Adjusting biaxial strain in the (001) plane to reach a target volume per atom for MgZnCd6Hg2Te10 (Pm)

At which biaxial strain in the (001) plane does the volume per atom of MgZnCd6Hg2Te10 (Pm) come to 36.386 Å³ within 0.090 Å³? This was determined from a series of PBE calculations performed with VASP 6.6.1. Runs are available at -2, -1, 0, +1 and +2 % and at no other settings.

A calculation at 0 % gives a value of 35.480 Å³. The value obtained so far is too low. Since stretching a crystal usually gives it more volume, the next run was made at +1 %, which gives 35.921 Å³. From the last two runs, a linear estimate puts the target at approximately +2.1 %. At +2 %, the closest available setting, the value is 36.366 Å³. As this falls within the tolerance, the search stops, having taken three runs in total.

All runs described above are summarised below, in the order in which they were performed.

\begin{tabular}{lr}
\hline
strain (\%) & volume per atom (Å³) \\
\hline
0 & 35.480 \\
1 & 35.921 \\
2 & 36.366 \\
\hline
\end{tabular}